The volume per atom of 10 crystals of three elements is computed candidate by candidate at the BLYP+D4 level in VASP 6.6.1 until a value of 15.96 Å³ within 1.00 Å³ is obtained. For every candidate, the mean atomic mass is already available and is listed below.

```
candidate                   mean atomic mass (u)
Sr3SnO (Pm-3m)                                80
BiClO (P4/nmm)                                87
CsPbCl3 (cubic perovskite)                    89
MnCrAs (P4/nmm)                               61
KTaO3 (cubic perovskite)                      54
SrAuSi3 (I4mm)                                74
BPO4 (I-4)                                    18
CsSnI3 (cubic perovskite)                    126
CsCaF3 (cubic perovskite)                     46
CsAuBr3 (I4/mmm)                             114
```

For crystals of three elements, it is known from earlier results that the volume per atom is mostly larger where the mean atomic mass is higher. This relation is applied when candidates are chosen.

Calculation of the first candidate, CsAuBr3, gives 35.82 Å³. The value exceeds the target, so a candidate with a lower mean atomic mass is chosen. For MnCrAs (61 u), 12.74 Å³ is obtained. Taking a straight line through the preceding two results, a mean atomic mass near 68 u is predicted. Among the remaining crystals, SrAuSi3 (74 u) is nearest and yields 19.68 Å³. The search was concluded without a match. Based on the results obtained and the selection rule applied, the sought crystal is expected to have a mean atomic mass between 61 u and 74 u, but no untried candidate falls within this interval. The closest result, 12.74 Å³, was obtained for MnCrAs.